### Locating the share of Zr replaced by Ta that gives Zr2SiGe (Pmmm) a chosen volume per atom

Target: a volume per atom of 18.2 Å³ for Zr2SiGe (Pmmm), within 0.1 Å³. The setting varied is share of Zr replaced by Ta, and each run uses PBE in VASP. No settings other than 0, 25, 50, 75 and 100 % are available for calculation.

The first run, at 0 %, gives 18.9 Å³. The first run used a setting at one end of the available range, and its value was too high. Only settings on one side therefore remain, and the next is 25 %, which gives 18.2 Å³. This is within the tolerance, so the search ends.